## Finding the biaxial strain in the (100) plane that gives TiSnPb2O6 (Pmm2) a target strain normal to the plane

The question here is at which biaxial strain in the (100) plane the strain normal to the plane of TiSnPb2O6 (Pmm2) reaches 1.2 %, within 0.1 %, and we answer it with MACE-MPA-0 calculations in MACE 0.3.16. Only the settings -1.5, -0.75, +0.75 and +1.5 % are available for runs, so the search is limited to these.

The first run, at +0.75 %, gives -0.6 %.

Our current value is too low. Physics points the way here: a crystal that is stretched in a plane usually gets thinner across it. Following that, we moved to -1.5 % and obtained 1.2 %. With that, the result sits within the tolerance of the target, and the search closes after two runs.